Crystals of space group Imm2 screened by maximum zone-centre phonon frequency without LO shift

Question: which of the 11 crystals of space group Imm2 has a maximum zone-centre phonon frequency without LO shift of 172 cm⁻¹, within 20 cm⁻¹? The maximum zone-centre phonon frequency without LO shift is calculated with PET-MAD-S 1.6 in UPET 0.3.1, one candidate at a time.

Known in advance, the mean atomic mass of every candidate:

```
candidate     mean atomic mass (u)
Si2Sn                        58.29
TaNbBi2                     172.95
AlGa4Sb5                     91.47
GaInTeS2                     75.25
Hf3Si3As8                    87.08
Ga2InSb3                    103.26
Al5As3P2                     42.16
Al2InAsP2                    50.94
Tl2MoB2                     105.27
In2Sb2Te3Se3                109.29
Ti2NbCN2                     38.11
```

In earlier results for crystals of space group Imm2, the maximum zone-centre phonon frequency without LO shift is mostly lower where the mean atomic mass is higher. This is used to select among the candidates.

First candidate: Al5As3P2, with a maximum zone-centre phonon frequency without LO shift of 434 cm⁻¹.

Above the target, so the choice moves to a higher mean atomic mass. AlGa4Sb5 (91.47 u) gives 316 cm⁻¹.

Too high, so a crystal with a higher mean atomic mass is next: In2Sb2Te3Se3, with mean atomic mass 109.29 u. It gives 159 cm⁻¹.

The result matches the target 172 cm⁻¹, so this is the crystal looked for. The search stops after three runs.